## Finding the biaxial strain in the (110) plane that gives BaSrTi2O6 (P4/mmm) a target band gap

We want the band gap of BaSrTi2O6 (P4/mmm) to come to 1.627 eV, give or take 0.008 eV, and we look for the biaxial strain in the (110) plane that does this. Each run is a PBEsol calculation in GPAW. Our choice is restricted to 0, +1.2, +2.4 and +3.6 %, because these are the only settings at which a run can be done.

The first run, at 0 %, gives 1.801 eV. With the first run at one end of the range giving too high a value, the search can only continue toward the other end. The next step is +2.4 %, which yields 1.682 eV.

Drawing a straight line through the last two points, we expect the target at about +3.5 %. At +3.6 %, the nearest setting we can use, the result is 1.631 eV. This matches the target of 1.627 eV within the tolerance, so the search stops after three runs.